From 10 crystals of space group R3m, a crystal with a minimum direct gap of 1.619 eV, within 0.100 eV, was sought. Each candidate was calculated individually with SCAN in VASP 6.6.1. Values of the formation energy from earlier calculations are given for all candidates in the table that follows.

| candidate | formation energy (eV/atom) |
|---|---|
| AlInAsP | -0.48 |
| AlTlAsP | -0.23 |
| GaBN2 | -0.59 |
| GeSnSeS | -0.28 |
| AlBN2 | -1.16 |
| Si3Ge | 0.02 |
| Al5Sb2P3 | -0.44 |
| InBN2 | 0.03 |
| GaInO3 | -1.63 |
| SnPbSeS | -0.47 |

For crystals of space group R3m, previous results indicated that a higher formation energy was mostly accompanied by a smaller minimum direct gap. This trend was used to choose the next candidate.

1. The initial candidate, Si3Ge, gave a minimum direct gap of 1.474 eV.
2. The next candidate, AlTlAsP, was chosen for its lower formation energy of -0.23 eV/atom, because the previous value was too low. It gave 0.386 eV.
3. The result of AlTlAsP did not follow the expected trend and moved away from the target. This indicated that the formation energy did not account for everything, and the search proceeded. As the last result was too low, the search moved to a lower formation energy and took AlInAsP (-0.48 eV/atom), giving 1.656 eV.

This matched the target of 1.619 eV within the tolerance, so this crystal was the one being looked for.